AlB6N7 (Fmm2): reaching a target volume per atom by varying the pressure

At which pressure does the volume per atom of AlB6N7 (Fmm2) reach 8.67 Å³, within 0.04 Å³? We answer this with calculations using PBE+D3(BJ) in VASP. The calculations can be done only at 0, 1, 2 and 4 GPa.

The first setting tried is 1 GPa. It yields 9.16 Å³.

The result so far is too high. We know that pressure lowers the volume per atom. So the next run uses 2 GPa. It gives 8.96 Å³.

A straight line through the last two runs reaches the target at about 3.5 GPa. The nearest available setting is 4 GPa. It gives 8.66 Å³.

This value is close enough to the target. No further runs are needed.

All runs just described are gathered in the table below. Read it from top to bottom to follow the order of the work.

```
pressure (GPa),volume per atom (Å³)
1,9.16
2,8.96
4,8.66
```